## Finding a crystal with a set electron affinity among films with (110) faces that contain arsenic

The question is which of 10 films with (110) faces that contain arsenic reaches an electron affinity of 4.664 eV, within 0.030 eV. We answer it by calculating one candidate after the other with HSEsol in VASP 6.6.1. Before these calculations, the structures were relaxed with a different method, PBEsol.

Earlier calculations give the following values of band gap for the candidates.

| candidate | crystal structure | film | band gap (eV) |
|---|---|---|---|
| GaAs(110) | zinc blende | 8.0 Å | 1.61 |
| In2AsN(110) | – | 9 Å, N at the surface | 0.18 |
| In2AsP(110) | – | 9 Å, P at the surface | 1.54 |
| Ga2BiAs(110) | – | 9 Å, As at the surface | 0.44 |
| InAs(110) | zinc blende | 12.9 Å | 1.19 |
| CdGeAs2(110) | – | 8 Å, As at the surface | 1.14 |
| GaB2As3(110) | Cmc2_1 | 16.1 Å | 1.37 |
| MgSiAs2(110) | I-42d | 6.3 Å | 0.92 |
| In2SbAs(110) | – | 9 Å, Sb at the surface | 1.24 |
| In3As2P(110) | C222_1 | 11.4 Å | 1.50 |

Among films with (110) faces that contain arsenic, a larger band gap has mostly gone together with a smaller electron affinity in earlier results, and this guides our choice.

First we calculate In2AsP(110) and find 4.007 eV. This is too low, so we turn to a crystal with a smaller band gap: MgSiAs2(110), whose band gap is 0.92 eV. It gives 4.647 eV. That is close enough to the target of 4.664 eV, so this crystal is our answer.